At which shear strain between [001] and [010] does the mean nearest-neighbour distance of Al4NiCuPt2 (Amm2) come to 2.563 Å, within 0.001 Å? The question was answered with PBE calculations carried out in the unnamed plane-wave code. Runs are available at 0, +1.5, +3 and +4.5 % and at no other settings, which means the setting in question can only be one of these.

At +1.5 %, the first value obtained is 2.569 Å. This is too high, and since one run alone does not show which way to go, a second run is made at +4.5 %, giving 2.554 Å. A linear estimate from the last two results places the target near +2.7 %. The closest setting available is +3 %, where the value is 2.563 Å. This lies within the tolerance, so the search ends here after three runs.